This page tracks a search: what biaxial strain in the (0001) plane brings the volume per atom of ZnS (P6_3mc) to 18.439 Å³, to within 0.060 Å³? The calculations use PBEsol in ABINIT 10.8.3. The workflow accepts only -4.5, -3, -1.5 and 0 % as settings, so the answer has to come from this list.

Our first run uses 0 % and returns 19.204 Å³.
So far the result is too high. We know that stretching a crystal usually gives it more volume, so the next run uses -1.5 % and gives 18.817 Å³.
The linear estimate from the last two runs points to about -3.0 %, so we run the nearest setting, -3 %, and get 18.433 Å³.
That is close enough to the target of 18.439 Å³, and the search ends.